Target: a band gap of 1.68 eV, within 0.09 eV. Candidates: 9 crystals with the wurtzite structure. Each is calculated with WC in GPAW, one at a time. The formation energy of each candidate is known from earlier calculations:

| candidate | formation energy (eV/atom) |
|---|---|
| InN | 0.01 |
| GaP | −0.38 |
| GaSn | 0.15 |
| GaN | −0.51 |
| GeSn | 0.04 |
| CdTe | −0.38 |
| BP | −0.44 |
| SiC | −0.26 |
| LiCl | −1.86 |

For crystals with the wurtzite structure, a higher formation energy mostly goes with a smaller band gap. The choice of candidate follows this. The first candidate is GaP. Its band gap comes out at 1.25 eV. The result falls short of the target. We move to GaN, with a lower formation energy of −0.51 eV/atom, and get 1.72 eV. This is the crystal sought. The search ends after two runs.